Which of the 9 crystals that contain nickel reaches a density of 9.49 g/cm³, within 0.10 g/cm³? The candidates are calculated in turn with PBEsol, using SIESTA 5.4.2. The following table gives the known mean atomic mass of every candidate.

```
candidate	structure	mean atomic mass (u)
Ni6WMo	P-6m2	78.99
HfGaNi2As	I4mm	88.10
InNi2Cu	P4/mmm	73.94
TiNi3	Cu3Au type	55.99
Ni6Si2C	P-62m	46.70
Co2NiPdSi4	P1	49.41
Ni4Si3Ge3	P-6m2	53.69
Ni3Sb	Pmmn	74.46
MnCoNi2B2	Fmm2	42.15
```

Among crystals that contain nickel, a higher mean atomic mass has mostly been found together with a higher density in earlier results. The search makes use of this.

Starting with HfGaNi2As, the density is found to be 10.14 g/cm³.

The value is above the target, which points to a lower mean atomic mass. Accordingly, Ni6WMo (mean atomic mass 78.99 u) is calculated and gives 11.39 g/cm³.

The result for Ni6WMo moved away from the target, against the rule of thumb, so the mean atomic mass is not all that counts. The search continues. Since the value lies above the target, TiNi3 follows, with its lower mean atomic mass of 55.99 u. It yields 8.35 g/cm³.

The value is below the target, which points to a higher mean atomic mass. Accordingly, InNi2Cu (mean atomic mass 73.94 u) is calculated and gives 9.51 g/cm³.

Since this is within the tolerance, this crystal is the one that was looked for.